To find which of 11 zinc vacancies reaches a defect formation energy of 2.17 eV, to within 0.10 eV, the candidates go through MACE-MPA-0 calculations in MACE one at a time.

Earlier calculations supply one number per candidate, the outward shift of the neighbours:

```
candidate	crystal structure	defect	mean outward shift of neighbours (Å)
Zn4CdO5	R3m	Zn vacancy (site 2 of 4), cell of 29 atoms	0.242
ZnCdSn2As4	I-4	Zn vacancy, cell of 39 atoms	-0.237
MgZn2O3	Cm	Zn vacancy (site 1 of 4), cell of 23 atoms	0.178
MnZnS2	Cm	Zn vacancy, cell of 31 atoms	0.038
Ti2ZnCdO6	R3	Zn vacancy, cell of 39 atoms	0.149
MgZn4SeS4	R3m	Zn vacancy (site 1 of 4), cell of 29 atoms	-0.120
LaZnPd2	P6_3/mmc	Zn vacancy, cell of 31 atoms	0.009
Na2Zn2O3	P2_1/c	Zn vacancy, cell of 27 atoms	0.307
ZnBeO2	P3m1	Zn vacancy, cell of 35 atoms	0.022
Zn3Cd3SeS5	P3m1	Zn vacancy (site 1 of 3), cell of 35 atoms	0.086
Zn2TeSe	P3m1	Zn vacancy (site 5 of 6), cell of 35 atoms	-0.177
```

A pattern from earlier results for zinc vacancies helps here: those whose outward shift of the neighbours is larger mostly have a defect formation energy that is higher. First up is the Zn vacancy in ZnCdSn2As4, which gives 1.20 eV. The value falls short, which calls for a larger outward shift of the neighbours. Next comes the Zn vacancy in MgZn4SeS4, with −0.120 Å, and it yields 3.30 eV. The last two results, taken along a straight line, suggest an outward shift of the neighbours of about −0.183 Å. Among the remaining candidates, the Zn vacancy in Zn2TeSe with −0.177 Å lies closest. Its result is 2.13 eV. That matches the target of 2.17 eV within the tolerance, so the search ends with this crystal.